The aim is to find the share of S replaced by Se at which Li2GeS3 (Cc) has a volume per atom of 23.03 Å³, within 0.20 Å³. The volume per atom is calculated with PBE in GPAW. The settings at which a run can be performed are 0, 33.3, 66.7, 83.3 and 100 %, and no intermediate values are available.

Starting point: 83.3 %, with a result of 23.73 Å³.

The result exceeds the target, and one run gives no direction. The second run, at 33.3 %, yields 21.99 Å³.

A straight line through the last two runs reaches the target at about 63 %. The nearest available setting is 66.7 %, which gives 23.02 Å³.

With this result inside the tolerance of the target, the search is complete.